Target: a mean nearest-neighbour distance of 2.0664 Å for BaSrTi2O6 (P4mm), within 0.0020 Å. Setting varied: biaxial strain in the (001) plane. Method: PBE in the unnamed plane-wave code. Values are available at -1.6, -0.8, 0, +0.8 and +1.6 %. Other settings have no entries.

First run: at 0 %, 2.0780 Å.

Because stretching a crystal usually moves its atoms apart, a value that is too high calls for a move to −1.6 %. The run with −1.6 % gives 2.0542 Å.

The last two runs give a linear estimate of about −0.78 %. The next run is at −0.8 %, the nearest available setting. It gives 2.0666 Å.

That is within the tolerance. In total the search took three runs.